Elastic constant C13 of Zr (hcp) as a function of pressure

The question is this. At what pressure does the elastic constant C13 of Zr (hcp) reach 75 GPa, within 1 GPa? We answer it with PET-OMAD-S calculations in UPET 0.3.1. Bear in mind that the runs are limited to 0, 1.5, 3 and 4.5 GPa.

To begin, we take 0 GPa. This yields 65 GPa.

The first setting was the outermost one available. Its value was too low. So the remaining choices all lie on one side. We try 1.5 GPa next and obtain 70 GPa.

On a straight line through the last two results, the target lies at about 3.0 GPa. At 3 GPa, the nearest available setting, we get 75 GPa.

This is within the tolerance, so the search ends.